At which biaxial strain in the (100) plane does the volume per atom of ReMoS4 (Cm) reach 17.254 Å³, within 0.020 Å³? Calculations with PBE+D3(BJ) in VASP answer this. Runs are possible only at -0.5, 0, +0.5 and +1 %.

The search begins at 0 %, with a result of 17.049 Å³. So far the result is too low. Because stretching a crystal usually gives it more volume, the search turns to +1 %. The run there gives 17.257 Å³. After two runs, +1 % gives 17.257 Å³, which meets the target of 17.254 Å³.